Search among crystals that contain magnesium for a specified density

The question addressed here is which of 12 crystals that contain magnesium reaches a density of 2.0 g/cm³, with a tolerance of 0.1 g/cm³. It is answered by calculating the density with PBEsol+D3(BJ) in SIESTA, candidate by candidate. The values of the mean atomic mass, known beforehand for all candidates, are given in the table below.

| candidate | mean atomic mass (u) |
|---|---|
| Mg2ZnCdS4 (Cm) | 44.3 |
| MgZnSe2 (P3m1) | 61.9 |
| MgHgSe2 (P-4m2) | 95.7 |
| Mg2Si (antifluorite) | 25.6 |
| Mg2HgTe2Se (I-4m2) | 97.2 |
| MgZnO2 (P-4m2) | 30.4 |
| MgF2 (fluorite) | 20.8 |
| MgCdTe2 (P3m1) | 98.0 |
| MgGeAs2 (I-42d) | 61.7 |
| Ba2MgO3 (P-3m1) | 57.8 |
| MgCdS2O8 (Amm2) | 27.4 |
| Mg2Hg2SeS3 (Fmm2) | 78.1 |

Among crystals that contain magnesium, earlier results indicate that a higher mean atomic mass mostly goes with a higher density. The choice of candidates follows this trend. The search begins with Mg2ZnCdS4, for which the calculated density is 3.4 g/cm³. Too high, so Mg2Si is tried next, with a lower mean atomic mass of 25.6 u. Its result is 2.1 g/cm³. This is close enough to the target of 2.0 g/cm³, and the search concludes with this crystal after two runs.